Working out the strain along [0001] under uniaxial stress needed for a given band gap in Si3Ge5 (R3m)

We used Quantum ESPRESSO with PBEsol to work out which strain along [0001] under uniaxial stress gave Si3Ge5 (R3m) a band gap of 0.31 eV, allowing 0.01 eV either way. Only the settings 0, +0.75, +1.5 and +2.25 % are admissible for the calculations.

We opened with a run at 0 %. It returned 0.43 eV. That first run, at the outermost setting, gave a value that was too high. Nothing lay past it, so we went the other way to +0.75 %, and the result was 0.41 eV. The last change helped but fell short, so the next run went further, at +1.5 %, and gave 0.37 eV. Joining the last two results with a straight line pointed to about +2.63 % for the target. The run at +2.25 %, the nearest available setting, gave 0.31 eV. This was close enough to 0.31 eV, so no further runs were needed.